Which of the crystals of two elements has the wanted formation energy

Goal: a formation energy of −0.8573 eV/atom, to within 0.0800 eV/atom. The candidates are 13 crystals of two elements. rVV10 calculations in the unnamed code are run for one at a time.

We start from earlier calculations. They give the following volume per atom for the candidates.

| candidate | structure | volume per atom (Å³) |
|---|---|---|
| CS2 | R-3c | 25.21 |
| TaS2 | R3m | 20.00 |
| WS2 | R3m | 18.57 |
| GeTe | Pnma | 29.13 |
| W2N3 | P6_3/mmc | 11.52 |
| GeTe | rock salt | 28.29 |
| GeTe | R3m | 29.36 |
| Se2C | R-3c | 28.35 |
| CO2 | R-3c | 13.96 |
| NbF4 | I4/mmm | 13.41 |
| Te2C | R-3c | 33.37 |
| GeTe | R-3m | 30.04 |
| SnSe2 | I4/mcm | 27.01 |

For crystals of two elements, earlier results help. When the volume per atom is larger, the formation energy is mostly higher as well. The choice follows this trend. For Se2C, the first candidate, the calculation gives 0.6733 eV/atom. Above target, so the search turns to a smaller volume per atom. WS2 has 18.57 Å³ and gives −0.8997 eV/atom. That is close enough to −0.8573 eV/atom. The search ends after two runs.